### Finding a crystal with a set lattice parameter c among crystals of space group I-42d

This search covers 12 crystals of space group I-42d and looks for a lattice parameter c of 11.1646 Å within 0.0800 Å, using PBEsol+D3(BJ) as implemented in GPAW 26.7.0 for one candidate after another.

The table below lists the mean atomic mass of each candidate, which is already known.

```
candidate,mean atomic mass (u)
GaAgSe2,83.9
AlAgSe2,73.2
AlAgTe2,97.5
ZnSnP2,61.5
MgSiAs2,50.6
MgGeP2,39.7
MgSiP2,28.6
ZnSnAs2,83.5
InAlN2,42.5
AgGaS2,60.4
AlAuTe2,119.8
GaAlP2,39.7
```

To pick candidates we lean on earlier results for crystals of space group I-42d: those with a higher mean atomic mass mostly have a larger lattice parameter c.

We start with InAlN2, which gives 9.1597 Å. The result is below the target. We move to a higher mean atomic mass and pick AlAgTe2 (97.5 u), which gives 11.9631 Å. The linear estimate says a mean atomic mass of about 81.8 u. We pick ZnSnAs2, whose mean atomic mass of 83.5 u is the closest available, and obtain 11.6153 Å. Fitting a straight line to the last two results gives an estimated mean atomic mass of 65.4 u. ZnSnP2, at 61.5 u, is the best match left. It yields 11.1751 Å. This is close enough to the target of 11.1646 Å, and the search ends with this crystal after four runs.